Using SevenNet 0.13.0 with SevenNet-l3i5, I determine which of 14 point defects in crystals that contain niobium has a defect formation energy of 5.214 eV, to within 0.200 eV, by calculating one candidate after another. Earlier calculations give the following maximum shift of a host atom for the candidates.

```
candidate,crystal structure,defect,max. shift of a host atom (Å)
HfNbCN,P4/mmm,"N vacancy, +1.5% biaxial strain in the (001) plane, cell of 31 atoms",0.01
NbWTe4,–,"Te vacancy (next to 1 Nb and 2 W), sheet, cell of 35 atoms",0.68
TaNbAl2O8,Pnc2,"Al-on-Nb antisite, cell of 48 atoms",0.08
Nb2PtIrMo4,Pm,"Mo-on-Nb antisite (site 2 of 2), cell of 32 atoms",0.07
NbGe3,Pm-3n,"Nb vacancy, cell of 31 atoms",0.08
BaSrNb2O6,Fm-3m,"Sr interstitial, cell of 31 atoms",1.28
TiNbGe4,F222,"Ge vacancy (14-fold site), cell of 35 atoms",0.30
TaNbO5,Pm,"O vacancy (next to 2 Nb), cell of 27 atoms",0.26
TiNb3N4,P-6m2,"Nb vacancy (site 2 of 2), cell of 31 atoms",0.17
TaNbAl6,P4/mmm,"Nb-on-Ta antisite, cell of 32 atoms",0.01
TiNb2Al9,C2/m,"Al vacancy (site 4 of 4), cell of 23 atoms",0.03
TaNbC,P3m1,"O interstitial, cell of 28 atoms",0.06
HfNbS4,–,"Hf vacancy, sheet, cell of 35 atoms",0.18
NbN,NiAs type,"Nb vacancy, cell of 35 atoms",0.04
```

I guide the choice by a trend seen in earlier results for point defects in crystals that contain niobium: those with a larger maximum shift of a host atom mostly have a higher defect formation energy.

I begin with the Mo-on-Nb antisite in Nb2PtIrMo4 and obtain a defect formation energy of 0.648 eV. The last value is too low. I continue with the Ge vacancy in TiNbGe4, whose maximum shift of a host atom of 0.30 Å is larger, and get 0.969 eV. Since the result falls short of the target, I choose the Te vacancy in NbWTe4, with a larger maximum shift of a host atom of 0.68 Å. It yields 1.848 eV. Too low. The next candidate has a larger maximum shift of a host atom: the Sr interstitial in BaSrNb2O6 (1.28 Å). The result is 5.250 eV. With this crystal the target is met, and I end the search after four runs.